# Finding a crystal with a set surface energy among films with (11-20) faces

Candidates: 11 films with (11-20) faces. Wanted: a surface energy of 1.7 J/m², allowing 0.1 J/m². Each is calculated in turn with EAM in LAMMPS. Mean nearest-neighbour distance for each candidate, from earlier calculations:

```json
[
  {"candidate": "Ti(11-20)", "crystal structure": "P6/mmm", "film": "9.1 Å", "mean nearest-neighbour distance (Å)": 2.725},
  {"candidate": "MgPb3(11-20)", "crystal structure": "P-6m2", "film": "7.0 Å", "mean nearest-neighbour distance (Å)": 3.263},
  {"candidate": "Ti2TaW3(11-20)", "crystal structure": "P3m1", "film": "9.0 Å", "mean nearest-neighbour distance (Å)": 2.748},
  {"candidate": "CoCuPt(11-20)", "crystal structure": "P3m1", "film": "6.6 Å", "mean nearest-neighbour distance (Å)": 2.513},
  {"candidate": "FeNiPt(11-20)", "crystal structure": "P3m1", "film": "5.3 Å", "mean nearest-neighbour distance (Å)": 2.491},
  {"candidate": "CoCu2(11-20)", "crystal structure": "CdI2 type", "film": "3.7 Å", "mean nearest-neighbour distance (Å)": 2.473},
  {"candidate": "Al5Ni2(11-20)", "crystal structure": "R-3m", "film": "4.3 Å", "mean nearest-neighbour distance (Å)": 2.535},
  {"candidate": "TaWMo(11-20)", "crystal structure": "P3m1", "film": "6.8 Å", "mean nearest-neighbour distance (Å)": 2.726},
  {"candidate": "FeCoPt(11-20)", "crystal structure": "P3m1", "film": "6.6 Å", "mean nearest-neighbour distance (Å)": 2.501},
  {"candidate": "Zr(11-20)", "crystal structure": "hcp", "film": "8.0 Å", "mean nearest-neighbour distance (Å)": 3.100},
  {"candidate": "AlCoAg(11-20)", "crystal structure": "P3m1", "film": "5.6 Å", "mean nearest-neighbour distance (Å)": 2.545}
]
```

For films with (11-20) faces, a larger mean nearest-neighbour distance has mostly gone with a lower surface energy in earlier results. This guides the choice here. The first crystal calculated is FeNiPt(11-20), giving 2.5 J/m². The value is too high, so the next pick has a larger mean nearest-neighbour distance. Ti2TaW3(11-20), with 2.748 Å, gives 2.0 J/m². Result above target. Next candidate Zr(11-20), whose mean nearest-neighbour distance of 3.100 Å is larger. It gives 1.7 J/m². This is the crystal sought (target 1.7 J/m²). Search stopped after three runs.